Which of 9 crystals that contain oxygen has a density of 6.9 g/cm³, within 0.2 g/cm³? I calculated the density with MACE-MPA-0 in MACE, one candidate at a time.

The mean atomic mass of each candidate is already known and is listed below.

```
candidate  structure  mean atomic mass (u)
Hf3TiO8        P-43m                 59.28
LiAlAs2O7         C2                 26.89
AlGaCu2O4      P-6m2                 35.97
NbRuPb2O6       I4/m                 70.44
CuPbO2        P4/mmm                 75.69
TaNbV2O10         Pm                 38.27
ZnCuPb2O6         R3                 63.93
AlGaIn2O6       Imm2                 42.23
Ba2TiPbO6       P4mm                 62.57
```

I relied on a trend seen in earlier results for crystals that contain oxygen: where the mean atomic mass is higher, the density is mostly higher as well.

For the first candidate, NbRuPb2O6, the density is 8.8 g/cm³. The result lies above the target, so the next candidate was Ba2TiPbO6, with a lower mean atomic mass of 62.57 u. Its result is 6.9 g/cm³. This crystal is the one I was looking for.